At which biaxial strain in the (001) plane does the density of Cd3SbP (Pmm2) reach 6.27 g/cm³, within 0.01 g/cm³? Calculations with PBEsol in VASP 6.6.1 answer this. Runs could be performed at -1, -0.5, 0, +0.5 and +1 % and at no other settings.

Starting at +0.5 %, the value obtained is 6.18 g/cm³. Here the value was too low, and stretching a crystal usually lowers its density. The next setting chosen on that basis was 0 %, giving 6.21 g/cm³. A straight line through the last two runs reaches the target at about −1.00 %. The nearest available setting is −1 %, which gives 6.27 g/cm³. The target is reached at −1 %, which gives 6.27 g/cm³.

Below, each of the runs described in this section is listed in the order in which it was made.

| strain (%) | density (g/cm³) |
|---|---|
| 0.5 | 6.18 |
| 0 | 6.21 |
| −1 | 6.27 |